Selecting from crystals that contain tantalum by density of states near the Fermi level

Among 12 crystals that contain tantalum, we look for one with a density of states near the Fermi level of 0.593 states/eV per atom, within 0.040 states/eV per atom. The density of states near the Fermi level is calculated with MS2 using GPAW 26.7.0, for one candidate after another. The table below lists the mean nearest-neighbour distance of each candidate, taken from earlier calculations.

```
candidate     structure  mean nearest-neighbour distance (Å)
TaN             WC type                               2.2195
TaCu2Ru          P4/mmm                               2.5987
TaRu          CsCl type                               2.7219
TaNiSi     half-Heusler                               2.4315
ZrTaGe2            Pmm2                               2.7737
TaAs            WC type                               2.6030
TiTaAl2            Cmmm                               2.8082
TaVC2             P-6m2                               2.1310
TaP             WC type                               2.5275
Ti2TaCu3           P3m1                               2.6490
Ta4NbVC4           C2/m                               2.1511
TaWCN              Pmm2                               2.2031
```

The choice is guided by earlier results for crystals that contain tantalum. In these, a larger mean nearest-neighbour distance mostly comes with a higher density of states near the Fermi level.

Our first choice is TaVC2, and its density of states near the Fermi level turns out to be 0.452 states/eV per atom. That is too low, so the next candidate should have a larger mean nearest-neighbour distance: TaN, at 2.2195 Å. It gives 0.029 states/eV per atom. The result for TaN moved away from the target, against the rule of thumb. So the mean nearest-neighbour distance is not all that counts. The search continues. As the value falls short of the target, a crystal with a larger mean nearest-neighbour distance is chosen next. This is TaCu2Ru, at 2.5987 Å, and the result is 0.555 states/eV per atom. With this result the search ends: this crystal is the one that was looked for.